### Finding a crystal with a given minimum direct gap among crystals of space group P-6m2

Among 9 crystals of space group P-6m2, we look for a minimum direct gap of 1.18 eV within 0.05 eV. Candidates are run one after another with r2SCAN+D3(BJ) in GPAW. Geometries were relaxed with r2SCAN before the runs reported here. Below, every candidate appears with its known mean atomic mass.

| candidate | mean atomic mass (u) |
|---|---|
| KCdHCO3 | 30 |
| SiSn | 73 |
| CdAgHCO3 | 40 |
| BaSb | 130 |
| RbCdHCO3 | 37 |
| CsCdHCO3 | 44 |
| BaAs | 106 |
| Ag2SnPbO4 | 76 |
| BaP | 84 |

Among crystals of space group P-6m2, a higher mean atomic mass has mostly gone with a smaller minimum direct gap in earlier results, and the search uses this as a guide.

Starting from SiSn, the calculated minimum direct gap is 0.40 eV.

Below target, so we choose a lower mean atomic mass. CdAgHCO3 (40 u) gives 2.79 eV.

With the result too high, we turn to CsCdHCO3, which has a higher mean atomic mass (44 u). Result: 1.21 eV.

After three runs, CsCdHCO3 gives 1.21 eV, which meets the target of 1.18 eV.